# Searching crystals of space group P6_3/m for a target density

Which of 8 crystals of space group P6_3/m reaches a density of 4.423 g/cm³, to within 0.200 g/cm³? Candidates are calculated in turn with PBE in the unnamed code.

The table gives the known mean atomic mass of every candidate.

```
candidate  mean atomic mass (u)
NbH3                         24
InS3                         53
SiCl3                        34
Be3Bi                        59
Ru3Si                        83
Al3BiO3                      48
B4C3                         11
AlCu6                        58
```

The choice is guided by earlier results for crystals of space group P6_3/m: in these, a higher mean atomic mass mostly comes with a higher density. The first candidate is SiCl3, with a density of 1.376 g/cm³. The value is too low, which points to a higher mean atomic mass. The next candidate, AlCu6 at 58 u, gives 7.909 g/cm³. From a linear estimate, the target should correspond to a mean atomic mass of about 45 u. Next is Al3BiO3, whose mean atomic mass of 48 u is nearest to that, giving 4.500 g/cm³. This crystal is the one sought, which ends the search after three runs.